Search over share of S replaced by Te for a set mean nearest-neighbour distance of HfSn3S8 (single layer)

The question is which share of S replaced by Te brings the mean nearest-neighbour distance of HfSn3S8 (single layer) to 2.75 Å, within 0.02 Å. Calculations with PET-MAD-S 1.6 in UPET answer it. The available settings are 0, 25, 50, 75 and 100 %. No others can be run.

The search starts at 25 %. The result is 2.61 Å. The result lies below the target. With one point, the trend is unknown. The next run, at 50 %, gives 2.69 Å. Fitting a straight line to the last two points puts the target at about 69 %. The run at 75 %, the nearest option, gives 2.75 Å. This matches the target within the tolerance. The search ends here.